Using r2SCAN+rVV10 in VASP, we look for the share of Sn replaced by Ge that brings the density of SnSe (Pnma) to 5.63 g/cm³, within 0.04 g/cm³. The runs can only be made at the following settings: 0, 25, 62.5, 87.5 and 100 %.

The first run, at 100 %, gives 5.31 g/cm³.

The first run used a setting at one end of the range, and its value came out too low. Only settings on one side remain, so the next run uses 62.5 %. It gives 5.61 g/cm³. Since this is close enough to 5.63 g/cm³, the search is complete.